Biaxial strain in the (0001) plane required for a given density of LaAlO3 (R-3c)

The target is a density of 6.71 g/cm³ for LaAlO3 (R-3c), to within 0.02 g/cm³. The setting varied is biaxial strain in the (0001) plane, and each run uses r2SCAN+D3(BJ)-ATM in the unnamed code. Calculations are available only at the following settings: -4.5, -3, -1.5 and 0 %.

The first run, at −4.5 %, gives 7.03 g/cm³.

So far the result is too high, and stretching a crystal usually lowers its density. The search therefore moves to −1.5 %, which gives 6.71 g/cm³.

Here the result is close enough to 6.71 g/cm³ to fall within the tolerance, which ends the search.